**A worked search through crystals of space group I4/mmm that contain oxygen for a given minimum direct gap**

The task is to find which of 12 crystals of space group I4/mmm that contain oxygen has a minimum direct gap of 4.1 eV, within 0.2 eV. For this, the minimum direct gap of one candidate after another is calculated with G0W0@PBE, using VASP. Before these calculations, the crystal structures had been relaxed with PBE. The mean atomic mass of each candidate is already known and is listed in the following table.

```
candidate  mean atomic mass (u)
CaO2                      24.03
Sc2SO2                    30.79
Bi2SeO2                  105.79
Ca2SiO4                   24.61
SiPb2O4                   72.35
BaO2                      56.44
Sr2TiO4                   41.01
Ba2PbO4                   77.98
SrO2                      39.87
Sr2SnO4                   51.14
Zn2SiO4                   31.83
Mg2SiO4                   20.10
```

In earlier results for crystals of space group I4/mmm that contain oxygen, crystals with a higher mean atomic mass mostly showed a smaller minimum direct gap. Candidates are therefore picked with this trend in mind.

First, Sr2SnO4 is calculated, and a value of 4.6 eV is found. The value is too high. The next candidate is therefore BaO2, whose mean atomic mass of 56.44 u is higher, and 4.0 eV is found for it. With this crystal the target is reached, so no further candidates need to be calculated.